# Finding the pressure that gives Al2GaN3 (C222) its wanted lattice parameter c

The task: find the pressure that gives Al2GaN3 (C222) a lattice parameter c of 4.384 Å, within 0.003 Å. We use PET-OMat-S+D3(BJ) in UPET. Only the settings 0, 2.5, 5 and 7.5 GPa are available for a run, and the search stays within them.

The first run, at 0 GPa, gives 4.418 Å. So far the value is too high. We know that pressure usually shortens the lattice parameters. This points to 2.5 GPa as the next setting, and it yields 4.399 Å.

A linear estimate gives about 4.5 GPa. Since 5 GPa is the nearest available setting, we run it and get 4.382 Å. With this value inside the tolerance, no further run is needed.

The table below lists every run described above, in the order in which we make them.

| pressure (GPa) | c (Å) |
|---|---|
| 0 | 4.418 |
| 2.5 | 4.399 |
| 5 | 4.382 |